The biaxial strain in the (110) plane at which Li2GaPt (F-43m) reaches a target density

We want to find the biaxial strain in the (110) plane at which the density of Li2GaPt (F-43m) reaches 8.817 g/cm³, within 0.030 g/cm³. We answer this with calculations using PBEsol in VASP 6.6.1. Only the following settings are possible for the runs: -3, -1.5, 0, +1.5 and +3 %.

The first run is at +1.5 %. It gives 8.472 g/cm³.
The value so far is too low. We know that stretching a crystal usually lowers its density. So the next run used −1.5 %. It gave 8.808 g/cm³.
This is within the tolerance of the target, so the search ends.